Among 14 films that contain mercury, a crystal is sought whose minimum direct gap is 1.525 eV, within 0.050 eV. Each candidate is calculated in turn with HSE06, using the unnamed plane-wave code. For each candidate, previous calculations provide the mean nearest-neighbour distance, as shown below.

```
candidate         crystal structure    film  mean nearest-neighbour distance (Å)
HgZnTe2(110)                  I-42d  11.1 Å                                2.671
Cd4HgTe4Se(010)                Imm2  11.4 Å                                2.743
CdHgS2(100)                  Pna2_1  10.8 Å                                2.483
MgZn2Hg2Te5(100)              I-4m2   8.9 Å                                2.686
InHgPSe(11-20)                  R3m  10.5 Å                                2.528
AlAgHg2S4(100)                I-42m   5.8 Å                                2.304
MgHgTe2(110)                  I-42d   6.8 Å                                2.757
ZnCd2Hg2S5(010)                  Cm   8.1 Å                                2.414
ZnHgSe2(100)                 Pna2_1   3.6 Å                                2.445
CdHg2Se2S(100)               Cmc2_1  12.8 Å                                2.578
Zn3Hg2Se5(100)                 Imm2   8.2 Å                                2.458
Mg2Zn2HgSe5(100)              I-4m2   4.1 Å                                2.443
MgHgS2(010)                      Cm   6.2 Å                                2.421
Cd3Hg2SeS4(100)               I-4m2   6.3 Å                                2.508
```

For films that contain mercury, previous results indicate that the minimum direct gap is mostly smaller where the mean nearest-neighbour distance is larger. Candidates are chosen accordingly. The calculation for AlAgHg2S4(100), the first candidate, gives a minimum direct gap of 3.176 eV. The result exceeds the target, so the search turns to a larger mean nearest-neighbour distance. With Cd4HgTe4Se(010), whose mean nearest-neighbour distance is 2.743 Å, the value is 1.523 eV. This crystal is the one sought, and the search ends here.